For SiGe (zinc blende), the thickness of a hydrogen-capped film with (110) faces is sought at which the minimum direct gap comes to 1.11 eV, with a tolerance of 0.04 eV. Each run is a PBE calculation in SIESTA. Calculations are available only at 4, 7.9, 11.9 and 15.8 Å.

The search starts at 15.8 Å, where the result is 0.99 eV. A value that is too low at the extreme setting of the range leaves only one direction open. The search continued with 11.9 Å and obtained 1.10 eV. This meets the target 1.11 eV within the tolerance, and no further run is needed.